Screening crystals that contain nitrogen for a given estimated Vickers hardness

Question: which of 11 crystals that contain nitrogen has an estimated Vickers hardness of 7.9 GPa, within 0.5 GPa? The estimated Vickers hardness is calculated with PET-OMat-S in UPET 0.3.1, one candidate at a time.

Known formation energy, taken from earlier calculations, per candidate:

\begin{tabular}{lrr}
\hline
candidate & structure & formation energy (eV/atom) \\
\hline
In5As2N3 & I-4m2 & 0.0904 \\
Al2GaB3N6 & Cm & -0.8170 \\
In7As2P3N2 & Imm2 & -0.0403 \\
Al3Ga4N7 & R3m & -0.9090 \\
Al4GaN5 & R3m & -1.2557 \\
GaIn3N4 & P-43m & -0.0722 \\
Al2GaAsN2 & I-4m2 & -0.5386 \\
GaIn2As2N & Cm & -0.1262 \\
AlIn4P2N3 & R3m & -0.0665 \\
Al3Ga2In3P3N5 & Cm & -0.3151 \\
Al2GaB2N5 & R3m & -0.8362 \\
\hline
\end{tabular}

For crystals that contain nitrogen, earlier results indicate that the estimated Vickers hardness is mostly lower where the formation energy is higher. The search uses this to decide which candidate to try.

1. In7As2P3N2 is calculated first. It gives 4.7 GPa.
2. The result is below the target. Al3Ga2In3P3N5 has a lower formation energy (−0.3151 eV/atom) and is tried next. It gives 8.2 GPa.

This crystal meets the target. Done.